The question here is at which pressure the mean nearest-neighbour distance of ZrTiSi2 (Pmmm) reaches 2.680 Å, within 0.002 Å. Calculations with PBEsol in GPAW 26.7.0 are used to answer it. Only the settings 0, 2, 4, 6 and 8 GPa were available for the runs.

The first run, at 0 GPa, gives 2.696 Å.

It is known that pressure usually brings the atoms closer together. With the present value too high, the next run therefore uses 2 GPa, which yields 2.687 Å.

According to a linear estimate from the last two runs, the target lies near 3.6 GPa. The closest available setting, 4 GPa, gives 2.680 Å.

With this value inside the tolerance, the search is complete after three runs.